Target: a density of 16.810 g/cm³ for AgAu2 (Immm), within 0.020 g/cm³. Parameter: biaxial strain in the (001) plane. Method: PBEsol in VASP. Permitted settings for the runs: -4.5, -3, -1.5 and 0 %.

The first run, at 0 %, gives 16.491 g/cm³. The current result is too low. Since stretching a crystal usually lowers its density, the next run uses -1.5 %, on the side this indicates. It gives 16.663 g/cm³.

A linear estimate from the last two points puts the target near -2.8 %. The run at -3 %, the closest available setting, gives 16.768 g/cm³. The last step went in the right direction but not far enough, so the next run is at -4.5 %. It gives 16.816 g/cm³. This meets the target of 16.810 g/cm³ within the tolerance, and the search stops here.